To find the biaxial strain in its plane that gives Ga3TeSeS (single layer) a mean nearest-neighbour distance of 2.418 Å (within 0.001 Å), I ran GPAW with LDA at several settings. The calculations can only be done at 0, +0.75, +1.5 and +3 %, so those are the values to pick from.

At +1.5 %, the result was 2.424 Å. So far the value is too high. Since stretching a crystal usually moves its atoms apart, the next setting should be 0 %. It gives 2.412 Å. Drawing a straight line through the last two points gives about +0.75 %. The closest I could run was +0.75 %, which gave 2.418 Å. This lies within the tolerance of the target. The search took three runs.